# Finding the strain along [010] under uniaxial stress that gives Al2NiPt (Pmn2_1) the wanted volume per atom

Which strain along [010] under uniaxial stress gives Al2NiPt (Pmn2_1) a volume per atom of 13.732 Å³, within 0.020 Å³? Calculations with PBE in VASP settle this. We pick the answer from -4.5, -3, -1.5 and 0 %, because those are the only settings we can run.

Starting at 0 %, we obtain 14.064 Å³. With the value too high, we turn to −3 %, because stretching a crystal usually gives it more volume. This run gives 13.852 Å³.

The linear estimate from the last two runs points to about −4.7 %, so we run the nearest setting, −4.5 %, and get 13.741 Å³. This lies within the tolerance, so the search stops here after three runs.